The target was a uniaxial stress of −6.09 GPa, within 0.60 GPa, for Si11GeN16 (P1), to be reached by choosing the strain along [001] under uniaxial stress. The calculations were done with PBEsol in VASP 6.6.1. No runs were possible at settings other than -2, -1, +1 and +2 %.

The search began at −1 %, which gave −3.25 GPa.

The last value was too high. The next setting, −2 %, was taken from the side indicated by the fact that more stretching needs more tensile stress, and the run gave −6.50 GPa.

This met the target within the tolerance. In all, two runs were made.

An interpolation between the results placed exactly −6.09 GPa at about −1.87 %.